### Selecting by minimum direct gap from a set of films that contain nitrogen

Calculations with PBEsol in VASP 6.6.1, one candidate at a time, are used to find which of 12 films that contain nitrogen has a minimum direct gap of 2.006 eV, within 0.100 eV. The table below lists the mean nearest-neighbour distance for each candidate, taken from earlier calculations.

| candidate | crystal structure | film | mean nearest-neighbour distance (Å) |
|---|---|---|---|
| Sb3N5(001) | Cmcm | 10.4 Å | 2.04 |
| AlBSbN(11-20) | R3m | 6.8 Å | 1.77 |
| Hf2N2O(100) | C2/m | 17.7 Å | 2.09 |
| Ga5In3Sb2N10(11-20) | – | 8 Å, Sb at the surface | 1.96 |
| Al2GaN3(010) | – | 14 Å, Al at the surface | 1.87 |
| YSc2InN4(100) | I4/mmm | 9.3 Å | 2.22 |
| BN(110) | zinc blende | 11.5 Å | 1.53 |
| ScGaN2(11-20) | P3m1 | 10.1 Å | 1.95 |
| ZnSiN2(11-20) | P3m1 | 7.6 Å | 1.77 |
| Mg2BeSi3N6(110) | – | 10 Å, Be at the surface | 1.76 |
| Sc2AlIn2N5(010) | Imm2 | 6.8 Å | 2.18 |
| AlGa2N3(010) | Imm2 | 14.2 Å | 1.89 |

Earlier calculations on films that contain nitrogen show that the minimum direct gap mostly decreases as the mean nearest-neighbour distance increases. This rule, which we apply only to films that contain nitrogen, guides the choice.

Our first choice is YSc2InN4(100), which gives 0.914 eV.

The result is below the target. The next candidate should have a smaller mean nearest-neighbour distance, so we take ScGaN2(11-20) (1.95 Å) and obtain 1.948 eV.

We have found the crystal we were looking for, which ends the search.